# Crystals that contain tellurium with a specified band gap

Target: band gap = 2.09 eV ± 0.07 eV. Candidates: 13 crystals that contain tellurium. Method: HSE06@PBE in GPAW 26.7.0, one candidate per run. Crystal structures were relaxed beforehand with r2SCAN. The following table gives the known mean atomic mass of all candidates.

| candidate | structure | mean atomic mass (u) |
|---|---|---|
| Mg2Cd3Hg3Te8 | P222 | 126 |
| Zn2CdSnTe2Se2 | Cmm2 | 97 |
| LiAlTe2 | I-42d | 72 |
| Pb6Te2Se3S | Cm | 147 |
| Al2CdTe4 | I-4 | 97 |
| Zn2CdHgTe4 | Cm | 119 |
| Ge2PbTe2Se | Cm | 114 |
| SnPb2Te2Se | Cm | 145 |
| ZnCdTe2 | I-42d | 108 |
| Mg3Zn2Cd3Te8 | Pm | 98 |
| Mg7HgTe8 | Pm | 87 |
| Mg5ZnTeSe3S2 | Pm | 51 |
| Cs2TeI3Cl3 | Fmm2 | 98 |

The choice is guided by earlier results for crystals that contain tellurium, in which a higher mean atomic mass was mostly accompanied by a smaller band gap.

The first candidate is SnPb2Te2Se, with a band gap of 0.72 eV. The value is below the target, which calls for a lower mean atomic mass. Mg3Zn2Cd3Te8, at 98 u, gives 1.90 eV. A linear estimate gives about 90 u for the mean atomic mass required. Among the candidates not yet calculated, Mg7HgTe8 is closest at 87 u. Its result is 2.13 eV. This is the crystal sought. The search is complete after three runs.